The task is to find, among 13 crystals that contain platinum, one with a maximum zone-centre phonon frequency without LO shift of 205 cm⁻¹ ± 10 cm⁻¹. The candidates are calculated one after another with MACE-MPA-0 in MACE.

Values of mean nearest-neighbour distance, known from earlier calculations, are as follows for each candidate.

```
candidate,mean nearest-neighbour distance (Å)
LiCdPtSn (F-43m),2.85
CoNi2PtSi4 (Pm),2.32
FePt (CsCl type),2.66
Fe3Co3Pt2 (Pmmm),2.60
NiPt3Si4 (Pm),2.39
Al2NiPt (P2_1),2.48
La2TiPtS6 (Fm-3m),2.57
Hf2ZnPt (P4mm),2.80
FePt (P4/mmm),2.70
TiFeNiPt (P4mm),2.55
Ti3Ta2CuPt4 (P4mm),2.78
NiPtRu2 (P2/m),2.68
Nb2PtSi2 (Immm),2.49
```

For crystals that contain platinum, earlier results suggest that a larger mean nearest-neighbour distance usually comes with a lower maximum zone-centre phonon frequency without LO shift, so the choice follows that trend.

1. We start with NiPt3Si4, which gives 406 cm⁻¹.
2. This is too high, so a crystal with a larger mean nearest-neighbour distance is taken next: FePt (P4/mmm), with 2.70 Å. It gives 198 cm⁻¹.

Since this value is within the tolerance of the target, the crystal is the one sought, found after two runs.